MoS2 (P6_3/mmc): shortest interatomic distance controlled by isotropic strain

At what isotropic strain does MoS2 (P6_3/mmc) have a shortest interatomic distance of 2.405 Å, within 0.001 Å? Calculations with PBE+D3(BJ) in the unnamed code answer this. Of all possible settings, only 0, +0.6, +1.2, +2.4 and +3 % are covered by calculations.

At +1.2 %, the starting point, the result is 2.409 Å.
It is known that stretching the lattice lengthens the bonds. With the current value too high, the next run uses +0.6 % and yields 2.404 Å.
The search is complete after two runs, since the result lies within the tolerance.